### A search through crystals that contain tellurium for a given volume per atom

The task is to find a crystal among 15 crystals that contain tellurium whose volume per atom is 17.14 Å³. A deviation of 0.70 Å³ is allowed. We calculate one candidate after another with AM05 in SIESTA. The mean atomic mass is already known for each candidate. The table lists it.

| candidate | structure | mean atomic mass (u) |
|---|---|---|
| ZnPbTe2 | P6_3mc | 131.9 |
| Zn3Te2Se | P-3m1 | 88.4 |
| Mg2GaAgTe4 | I-42m | 92.1 |
| Be2TeS | P-4m2 | 44.4 |
| Bi4P4TeS5 | P2/m | 89.1 |
| InCuTeS | I2_12_12_1 | 84.5 |
| AlAgTeS | Pmm2 | 73.6 |
| Ni4Te3Se | P-6m2 | 87.1 |
| Zn2TeSe | R3m | 84.3 |
| Ga2Te3 | Imm2 | 104.4 |
| Ti5Te8 | C2/m | 96.9 |
| MgCd2Te3 | P6_3mc | 105.3 |
| MnTe | NiAs type | 91.3 |
| SnSb2Te2S2 | I-4m2 | 97.4 |
| ZnCd3Te4 | Cmmm | 114.1 |

Earlier results for crystals that contain tellurium show a trend. Those with a higher mean atomic mass mostly have a larger volume per atom. We use this to choose the next candidate.

We begin with Zn2TeSe, which gives 26.06 Å³. The last result is too high. We therefore try Be2TeS, whose mean atomic mass of 44.4 u is lower. This gives 17.83 Å³. The result is close enough to the target. This crystal is the answer.